Here the goal is a maximum zone-centre phonon frequency without LO shift of 348 cm⁻¹, to within 4 cm⁻¹, and the candidates are 9 crystals of space group I-42m that contain sulfur. Using PET-OMAD-S in UPET, we calculate them one at a time.

Previous calculations provide a starting point: the bulk modulus of each candidate, shown here.

```
candidate  bulk modulus (GPa)
ZnCu2GeS4               82.37
VCu3S4                  94.01
Cu2ZnSnS4               76.33
MgAg2SnS4               56.81
Ag3AsS4                 61.65
ZrZnCu2S4               82.23
GaInCu2S4               77.95
Cu3PS4                  93.13
TiZnCu2S4               86.17
```

Among crystals of space group I-42m that contain sulfur, a higher bulk modulus has mostly gone together with a higher maximum zone-centre phonon frequency without LO shift in earlier results. That helps decide which candidate to try. The search begins with VCu3S4, giving 432 cm⁻¹. The result is above the target, so we turn to a crystal with a lower bulk modulus, namely Ag3AsS4 (61.65 GPa), which gives 348 cm⁻¹. So this is the crystal we set out to find, and it took two runs to get there.